**The strain along [0001] under uniaxial stress that brings ScInN2 (R-3m) to the wanted mean nearest-neighbour distance**

You want to know what strain along [0001] under uniaxial stress brings the mean nearest-neighbour distance of ScInN2 (R-3m) to 2.2755 Å, give or take 0.0005 Å. I find out with PET-MAD-S 1.6 in UPET. The available runs cover -0.8, 0, +0.8 and +1.6 %, with nothing in between.

The first run, at 0 %, gives 2.2687 Å. At this point the result is too low, and stretching a crystal usually moves its atoms apart. That points to +1.6 %, and the run there gives 2.2758 Å. That is within the tolerance, and the search stops here. Interpolating between the runs, exactly 2.2755 Å would come at about +1.532 %.